### Adjustment of biaxial strain in the (001) plane to set the density of states near the Fermi level of Co2Pd (Immm)

Calculations with PBE in SIESTA were used to find the biaxial strain in the (001) plane giving Co2Pd (Immm) a density of states near the Fermi level of 1.078 states/eV per atom, within 0.006 states/eV per atom. These calculations used structures relaxed previously with PBEsol. The set of settings was fixed in advance at -3, -1.5, 0, +1.5 and +3 %, so runs could be made at these values only.

A first run at 0 % gave 1.115 states/eV per atom. The value was too high. With only one run, the direction was unknown, so a second run followed at +3 %, giving 1.173 states/eV per atom. A straight line through the last two runs reached the target at about -1.9 %. The nearest setting available, -1.5 %, gave 1.078 states/eV per atom. This was within the tolerance, and the search ended after three runs.